Matching a target effective electron mass among crystals that contain titanium

Which of 9 crystals that contain titanium has an effective electron mass of 0.621 mₑ, within 0.020 mₑ? The effective electron mass is calculated with vdW-DF in SIESTA, one candidate at a time.

From previous calculations, the minimum direct gap of every candidate is known. The table lists them.

\begin{tabular}{lrr}
\hline
candidate & structure & minimum direct gap (eV) \\
\hline
SrTiO3 & cubic perovskite & 2.193 \\
Mg2ZrTiO6 & Fm-3m & 1.210 \\
Zr2HfTiSe8 & Amm2 & 0.663 \\
Ba2SrHfTi2O9 & Cmmm & 2.176 \\
CaTiO3 & cubic perovskite & 2.344 \\
TiO2 & I4\_1/amd & 2.355 \\
TiSiO4 & Cmmm & 1.091 \\
Ti2CN4 & P-3m1 & 1.401 \\
Ba2SrZrTi2O9 & Cmmm & 2.143 \\
\hline
\end{tabular}

In earlier results for crystals that contain titanium, a smaller effective electron mass mostly came with a larger minimum direct gap, so the minimum direct gap serves as a guide.

For the first candidate, Ba2SrHfTi2O9, the calculated effective electron mass is 0.757 mₑ. That is too high, so a crystal with a larger minimum direct gap is next: SrTiO3, whose minimum direct gap is 2.193 eV. It gives 0.612 mₑ. This is the crystal we were looking for, found after two runs.